There are 14 crystals that contain potassium. We need one with a volume per atom of 34.3 Å³ within 1.0 Å³. Each candidate is run separately with PBE in VASP 6.6.1.

Candidates and their known mean atomic mass:

| candidate | structure | mean atomic mass (u) |
|---|---|---|
| KNbH3 | cubic perovskite | 27.01 |
| KZrTiBiO6 | Cm | 48.32 |
| KLaHf2O6 | Amm2 | 63.10 |
| KScTi2O6 | P4/mmm | 27.58 |
| KInPd | half-Heusler | 86.78 |
| Cs3KAg2Sb2 | Pm | 112.14 |
| K2Mn5Sn3 | I4/mmm | 70.90 |
| K2ZrZnS4 | F-43m | 45.38 |
| K2NiF4 | I4/mmm | 30.41 |
| CsKAu2 | P4/mmm | 141.49 |
| KLaTe2 | R-3m | 108.30 |
| RbKSeBr6 | P4/nmm | 75.88 |
| K6ZnTe4 | P6_3mc | 73.67 |
| K5NiAs2 | P6_3/mmc | 50.50 |

Earlier results on crystals that contain potassium are used here. In that group, the volume per atom is mostly larger where the mean atomic mass is higher.

First candidate: K6ZnTe4. Its volume per atom is 40.2 Å³.

Above target. Next candidate: K5NiAs2, whose mean atomic mass is lower at 50.50 u. Result: 34.0 Å³.

This is the crystal in question, and the search is done.